Finding a target surface energy among films that contain manganese

We search 12 films that contain manganese for a surface energy of 0.95 J/m², within 0.08 J/m². Each candidate is calculated in turn with PET-OMat-S in UPET 0.3.1. The table below gives the mean nearest-neighbour distance of every candidate. These values come from earlier calculations.

```
candidate        crystal structure    film  mean nearest-neighbour distance (Å)
MnW(010)                      Cmmm  12.8 Å                               2.5801
MnRuP2(001)                 P2_1/m  12.0 Å                               2.3024
MnNi3(111)              Cu3Au type   4.1 Å                               2.4550
MnCoAs(100)                 P4/nmm   9.0 Å                               2.4051
MnPt3(111)              Cu3Au type   6.7 Å                               2.7357
Mn2PtRuP2(100)              Pmn2_1   7.3 Å                               2.3347
MnPtSb(110)           half-Heusler  10.9 Å                               2.6370
MnAu4(110)                    I4/m  13.7 Å                               2.8113
MnAlNiPd(110)                 P4mm   4.2 Å                               2.4734
Mn2AgPdAs2(001)              P-4m2  19.5 Å                               2.6548
MnFe3(010)                    Cmmm   4.0 Å                               2.3886
TiMnZnPb(110)                 Pmm2   7.1 Å                               2.7595
```

The choice follows a trend seen in earlier results for films that contain manganese. Those with a larger mean nearest-neighbour distance mostly have a lower surface energy. The first candidate is Mn2AgPdAs2(001). Its surface energy comes out at 0.54 J/m². Too low. The next candidate should have a smaller mean nearest-neighbour distance. MnW(010), at 2.5801 Å, gives 2.81 J/m². A straight line through the last two results puts the target at a mean nearest-neighbour distance of about 2.6413 Å. Of the crystals left, MnPtSb(110) comes nearest, with 2.6370 Å. It gives 0.99 J/m². The crystal matches the target within the tolerance. The search ends.